The question is which strain along [0001] under uniaxial stress brings the transverse strain of Ti3V2Ge3 (P6_3/mcm) to 0.24 %, within 0.02 %. Calculations with MACE-MPA-0 in MACE 0.3.16 answer it. The available settings are -1.6, -0.8, +0.8 and +1.6 %. No others can be run.

At +0.8 %, the first result is -0.11 %. The value so far is too low. It is known that a crystal that is stretched in one direction usually shrinks across it. This points to -1.6 %. The run there gave 0.25 %.

This is within the tolerance. The search ends. By interpolation, the setting for exactly 0.24 % is about -1.533 %.